**Screening point defects in crystals that contain barium for a target defect formation energy**

We search 8 point defects in crystals that contain barium for a defect formation energy of 2.1 eV, within 0.5 eV. One candidate is calculated at a time, with LDA in VASP 6.6.1.

The following table gives the known outward shift of the neighbours of the candidates. All values are from earlier calculations.

| candidate | crystal structure | defect | mean outward shift of neighbours (Å) |
|---|---|---|---|
| Ba2ZrTiO6 | Fm-3m | Zr vacancy, cell of 39 atoms | 0.102 |
| Ba2TiSnO6 | Fm-3m | O vacancy, cell of 29 atoms | -0.002 |
| Ba2CaWO6 | I4/m | O vacancy (4-fold site), cell of 29 atoms | 0.101 |
| Ba2Sr2RuMoO8 | Amm2 | Ba vacancy (site 1 of 2), cell of 27 atoms | 0.044 |
| Ba2SrTi3O9 | P4mm | Ti vacancy (site 2 of 3), cell of 29 atoms | 0.117 |
| BaCuP | P6_3/mmc | Ba vacancy, cell of 23 atoms | -0.016 |
| BaAl4 | I4/mmm | Ba vacancy, +1.5% biaxial strain in the (001) plane, cell of 24 atoms | -0.023 |
| Ba2CaOsO6 | Fm-3m | Ca-on-Ba antisite, cell of 30 atoms | -0.034 |

Earlier results for point defects in crystals that contain barium show that those with a larger outward shift of the neighbours mostly have a higher defect formation energy. This guides the choice.

Candidate 1 is the O vacancy in Ba2TiSnO6, with a result of 4.4 eV.

Above the target, so we move to a smaller outward shift of the neighbours. The Ca-on-Ba antisite in Ba2CaOsO6 has -0.034 Å and gives 0.9 eV.

By a straight line through the last two points, the target lies at an outward shift of the neighbours near -0.023 Å. We pick the Ba vacancy in BaAl4, with -0.023 Å. It gives 2.1 eV.

This crystal is the match. The search took three runs.